Using the unnamed code at the rVV10 level, we looked for a crystal among 10 crystals that contain tin whose minimum direct gap is 1.22 eV, within 0.09 eV, one calculation at a time.

The table gives the volume per atom of each candidate, taken from earlier calculations.

```
candidate   structure  volume per atom (Å³)
SnO          wurtzite                  20.7
SnPbF4         P4/nmm                  16.4
MgSnS2         P4/nmm                  26.8
Sn3I5Br          P3m1                  40.4
Ge7SnSe7S          Pm                  25.2
SnPbO2           P4mm                  19.6
SnO              Pnma                  19.8
SrZrSnPbO6      F-43m                  14.4
SrSnBr4        P4/nmm                  31.8
SnBiSbTe4        C2/m                  34.8
```

Earlier results for crystals that contain tin suggest that the minimum direct gap is mostly smaller where the volume per atom is larger, and the search uses this as a guide.

Starting with SnPbO2, we obtain 1.87 eV. The value is too high, so the next candidate, Ge7SnSe7S, has a larger volume per atom (25.2 Å³). It yields 0.77 eV. A linear estimate from the last two points suggests a volume per atom near 22.9 Å³. The closest remaining candidate is SnO (wurtzite), at 20.7 Å³, giving 1.48 eV. The closest result was 1.48 eV, obtained for SnO (wurtzite). That is not close enough, as the results and the guiding rule indicate a volume per atom between 20.7 Å³ and 25.2 Å³, and no candidate left untried lies in that range. The search therefore closes without a result.